Selecting from crystals of space group P-6 by volume per atom

With PBE+U in VASP, the volume per atom of 15 crystals of space group P-6 is calculated in turn to find one within 0.2 Å³ of 11.1 Å³.

For all candidates the mean atomic mass is known beforehand:

```
candidate	mean atomic mass (u)
EuTmCo12As7	73.93
GdTmCo12P7	59.53
Eu7BrClF12	67.00
BaCa2Fe6O12	35.45
SrCa2Fe6O12	33.09
GdErMn12P7	57.17
Gd2Ni12P7	58.84
NdGdNi12P7	58.22
Eu2Mn12P7	56.19
BaSr2Ni6O12	40.80
Eu2Mn9Ru3As7	77.43
GdZrCo12P7	55.83
Ba2Mn5Ge3O18	37.69
Eu2Co3Cu9As7	75.10
BaCa2Co6O12	36.34
```

Among crystals of space group P-6, a higher mean atomic mass mostly goes with a larger volume per atom, according to earlier results. The search uses this.

The first candidate is BaCa2Fe6O12, with a volume per atom of 11.5 Å³.

The value is too high, so SrCa2Fe6O12 is tried next for its lower mean atomic mass of 33.09 u. It gives 11.3 Å³.

This is the crystal that was looked for, and the search ends.